The biaxial strain in its plane at which the density of states near the Fermi level of ZrHfTaS6 (single layer) reaches 0.328 states/eV per atom, within 0.005 states/eV per atom, is sought by calculations with LDA in GPAW. Relaxation of the structures had been carried out beforehand with r2SCAN. No settings other than -1.2, 0, +1.2 and +2.4 % were considered in the runs.

The first calculation, at +1.2 %, results in 0.389 states/eV per atom.
As the result is too high and its dependence on the setting is not yet known, 0 % is tried as a second point. It yields 0.353 states/eV per atom.
Linear estimation from the last two results gives about -0.8 %. At -1.2 %, the nearest setting available, 0.325 states/eV per atom is obtained.
The target is thus met within the tolerance after three runs.